### Tuning the band gap of HfSe2 (CdI2 type) by biaxial strain in the (0001) plane

The question was at which biaxial strain in the (0001) plane the band gap of HfSe2 (CdI2 type) reached 1.402 eV, within 0.010 eV. I answered it with calculations using TASK in GPAW 26.7.0. Before these runs, the structures had already been relaxed with r2SCAN+D3(BJ). The set of settings open to calculation was -0.75, 0, +0.75 and +1.5 %, and nothing else.

At 0 %, the first result was 1.330 eV.

This was too low. With only one result I could not tell which way to move, so the second run was at +1.5 %, giving 1.407 eV.

The result was within the tolerance, which ended the search after two runs.